Target: a lattice parameter a of 4.006 Å, within 0.004 Å, for Si3Ge4Sn (Pmm2). Setting varied: share of Ge replaced by As. Method: r2SCAN in VASP 6.6.1. The accessible settings are limited to 0, 6.25, 12.5 and 25 %.

Run one, at 25 %: 3.975 Å. Starting from an end of the range gave a value that was too low. All remaining settings lie on one side, and 6.25 % is next. The result is 3.995 Å.

The last step went the right way but not far enough. The next run, further on at 0 %, gives 4.013 Å. The search ends without a match. The neighbouring settings 0 % and 6.25 % give results on either side of 4.006 Å, both outside the tolerance. 0 % comes closest, with 4.013 Å. Linear interpolation puts the target at about 2.4 %.